### Selecting among crystals of space group I-4 that contain tin by Young's modulus

Calculations with PBEsol in GPAW 26.7.0 are run on one candidate at a time to find which of 15 crystals of space group I-4 that contain tin has a Young's modulus of 124.32 GPa, within 5.00 GPa. For each candidate, the formation energy is already available from earlier calculations and is collected in the table that follows.

```
candidate,formation energy (eV/atom)
Mg2SiSnAs4,-0.2757
NaBeAgSnSe4,-0.4936
Be2GeSnP4,-0.2527
Si4GeSnC2,0.2316
ZnCdSn2As4,-0.1157
Zn2GeSnAs4,-0.1341
MgHgSn2As4,-0.1379
ZnBeGeSnP4,-0.2094
TiSnS4,-0.6816
ZrSnS4,-0.7446
Si9Sn,0.0374
Si4Ge5Sn,0.0352
InCuSn2P4,-0.1240
HfSnTe4,-0.1850
HfSnS4,-0.7413
```

Earlier results for crystals of space group I-4 that contain tin show that those with a higher formation energy mostly have a higher Young's modulus, and this guided the choice of candidates. The first candidate is ZnCdSn2As4, which gives 72.15 GPa. Being below the target, this calls for a higher formation energy. The next candidate is therefore Si4GeSnC2, whose formation energy of 0.2316 eV/atom leads to 199.14 GPa. The last two results, joined by a straight line, point to a formation energy of about 0.0270 eV/atom. Since Si4Ge5Sn comes nearest among those left, with 0.0352 eV/atom, it is calculated next and gives 124.09 GPa. With this the search ended, since this crystal meets the target of 124.32 GPa, after three runs in total.